The aim here is to find the biaxial strain in the (10-10) plane that gives Li3N (P6/mmm) a minimum direct gap of 2.944 eV, within 0.020 eV. All runs use PBE0, in PySCF 2.15.1. The crystal structures had been relaxed with PBEsol before these calculations. Values can be obtained at -3, -1.5, 0, +1.5 and +3 %, but not in between.

A first run is made at -1.5 %. The result is 3.071 eV.

This lies above the target. To find the direction, a second run is made at 0 %. The result is 2.949 eV. With this, the target is reached. Two runs were needed in total.